For Na6BrCl5 (Cmmm), the biaxial strain in the (010) plane giving a minimum direct gap of 6.841 eV, within 0.004 eV, is located through PBE0@PBE calculations in GPAW. Structural relaxation was done separately, with PBE, before these runs. The available settings are limited to -1.5, -1, -0.5 and 0 %. No other values can be run.

The first run, at 0 %, gives 6.810 eV.

The opening run at the end of the available range fell short of the target. With one side excluded, −1 % is tried next. It gives 6.870 eV.

A straight line through the last two runs reaches the target near −0.52 %. The nearest available setting, −0.5 %, gives 6.840 eV.

The result lies within the tolerance, and no further runs are needed.